### Which of the crystals of space group R3 has the wanted effective hole mass?

Here the question is which of 13 crystals of space group R3 has an effective hole mass of 2.26 mₑ, within 0.08 mₑ. To answer it, I calculate the effective hole mass with PBEsol in VASP, one crystal at a time. The following table lists the minimum direct gap for every candidate, as known from earlier calculations.

```
candidate,minimum direct gap (eV)
YGaIn2O6,2.3
MgZn5S6,2.3
GeSb2O6,1.9
TiMn2SnO6,0.7
LiNb2HO6,3.2
AlGa4InP6,1.2
ScGa2InSe6,0.6
MgZnSi2O6,4.7
Ti3Si3N8,1.7
NaLiTaNbS6,0.8
MgZn5O6,1.1
Al4GaBi3O12,2.6
K6TaNbSe8,1.8
```

For crystals of space group R3, earlier results suggest that the effective hole mass is mostly larger where the minimum direct gap is larger. I let this guide the search.

I start with LiNb2HO6, whose effective hole mass comes out as 1.71 mₑ.

Too low, so the next candidate should have a larger minimum direct gap. I pick MgZnSi2O6, with 4.7 eV, which gives 2.22 mₑ.

This crystal meets the requirement, so no further candidates need to be checked.